Biaxial strain in the (001) plane as a control on the mean nearest-neighbour distance of Al5InP6 (C222)

At which biaxial strain in the (001) plane does the mean nearest-neighbour distance of Al5InP6 (C222) come to 2.3770 Å, within 0.0009 Å? Calculations with r2SCAN in VASP 6.6.1 are used to answer this. Runs are possible at -2.25, -1.5, -0.75 and 0 % only, so the answer has to be one of these settings.

The first run, at 0 %, gives 2.3835 Å. The value so far is too high. Since stretching a crystal usually moves its atoms apart, the next setting is -1.5 %, which gives 2.3712 Å. The last two runs, joined by a straight line, point to about -0.79 %. The run is made at -0.75 %, the nearest available setting, with a result of 2.3773 Å. With this value inside the tolerance, the search stops after three runs.